**A search of crystals of three elements for a specified effective hole mass**

We sought, among 8 crystals of three elements, a crystal with an effective hole mass of 0.084 mₑ to within 0.020 mₑ. Candidates were calculated one after another with LDA using SIESTA. The following table gives the band gap of the candidates, taken from earlier calculations.

| candidate | structure | band gap (eV) |
|---|---|---|
| Be5SeS4 | I-4m2 | 2.7 |
| LiTaO2 | P6_3/mmc | 1.9 |
| Sr3PbO4 | I4mm | 2.0 |
| Ga3Se2S | Cm | 0.9 |
| GaAlSb2 | Cm | 0.5 |
| CaSeO4 | P6_222 | 2.9 |
| TiSnF6 | Fm-3m | 2.7 |
| Zn5Te4Se | Cm | 1.1 |

Earlier results for crystals of three elements show that those with a larger band gap mostly have a larger effective hole mass. This trend was used to guide the choice among the candidates.

1. The calculation for Zn5Te4Se, taken first, gives 0.195 mₑ.
2. As the result exceeds the target, we turned to a crystal with a smaller band gap, namely Ga3Se2S (0.9 eV), which yields 0.234 mₑ.
3. The outcome for Ga3Se2S does not follow the rule of thumb, suggesting that the band gap accounts for only part of the variation. As the result exceeds the target, we turned to a crystal with a smaller band gap, namely GaAlSb2 (0.5 eV), which yields 0.085 mₑ.

With the tolerance met, this crystal is identified as the one sought.